The question here is which thickness of a film with (010) faces gives NbWMoC3 (Amm2) a surface energy of 3.128 J/m², to within 0.005 J/m². Calculations with PBE, run in Quantum ESPRESSO, are used to answer it. Within this protocol, a run can be made at each of 4.4, 5.9, 7.4 and 8.9 Å, and at no setting outside this list.

Starting at 8.9 Å, the result is 3.029 J/m². At the outer end of the range, the first run fell short of the target. This leaves one direction open, and the protocol continues with 7.4 Å. The value obtained there is 3.041 J/m². The last step was not yet far enough. The next setting, 4.4 Å, lies beyond it and gives 3.130 J/m². That is within the tolerance, and no further run is needed.